We sought the biaxial strain in the (010) plane at which the mean nearest-neighbour distance of Zr3HfC4 (C2/m) reaches 2.352 Å within 0.003 Å, using SevenNet-l3i5 calculations in SevenNet 0.13.0. Calculations are available only at the following settings: -3, -1.5, 0, +1.5 and +3 %.

The first run, at +3 %, gives 2.358 Å. Because stretching a crystal usually moves its atoms apart, a value that is too high indicates on which side the target lies. The next run was therefore made at +1.5 % and yielded 2.351 Å. The result is within the tolerance, so no further runs were required.